We looked for a crystal among 8 crystals of space group P6/mmm that contain gallium whose maximum atomic spin moment is 5.74 μB, with a tolerance of 0.20 μB. Each candidate was calculated in turn with PBEsol in VASP 6.6.1. The table below lists the volume per atom of each candidate, taken from earlier calculations.

```
candidate,volume per atom (Å³)
ErGa2,19.4
GaFe2,11.8
MgGa6Co6,12.8
GaCo,13.7
TbYGa4,20.2
MgGa6Fe6,13.4
EuGa2,21.6
HfMn6Ga6,13.4
```

To pick candidates, we used a trend from earlier results for crystals of space group P6/mmm that contain gallium. There, a larger volume per atom mostly comes with a larger maximum atomic spin moment. First we calculated GaFe2: 1.97 μB. That falls short of the target. Moving to a larger volume per atom, we tried ErGa2 at 19.4 Å³, which gives 2.48 μB. Since this is too low, the next candidate should have a larger volume per atom. We chose EuGa2 (21.6 Å³) and got 6.52 μB. A linear estimate based on the last two results gives a volume per atom of about 21.2 Å³. Of the remaining crystals, TbYGa4 is closest at 20.2 Å³, and its result is 5.77 μB. Since this is within the tolerance of the target, we can stop here.